Target volume per atom within crystals that contain boron

Using PBE+U in VASP, candidates from 14 crystals that contain boron are calculated one after another until one has a volume per atom of 9.6 Å³, within 0.2 Å³.

The candidates and their known mean atomic masses:

| candidate | mean atomic mass (u) |
|---|---|
| EuEr4Fe2B7 (Cmmm) | 72.0 |
| Sr3V3B2O12 (P-62m) | 31.5 |
| GdOsB2 (Pnma) | 92.3 |
| Mn3Co3B4O12 (R3) | 26.2 |
| V2CdB2O7 (R-3c) | 29.0 |
| Mn3B2O6 (Pnnm) | 25.7 |
| FeB4O7 (Cmcm) | 17.6 |
| Eu3Fe2Rh6B6 (Fmmm) | 73.5 |
| Gd2Fe5B2C2 (C2/m) | 58.1 |
| GdFeB4 (Pbam) | 42.7 |
| BaNi2B2O6 (I4/mcm) | 33.8 |
| RbNiBO3 (P2_12_12_1) | 33.8 |
| MgB2 (P6/mmm) | 15.3 |
| EuPt2B (P6_222) | 138.2 |

Earlier results for crystals that contain boron show that those with a higher mean atomic mass mostly have a larger volume per atom. This guides the choice here.

1. First: Mn3B2O6, with a volume per atom of 10.8 Å³.
2. The result exceeds the target, so the search moves to a lower mean atomic mass: MgB2 (15.3 u) yields 9.6 Å³.

This is the crystal the search was for, and no further candidate is checked.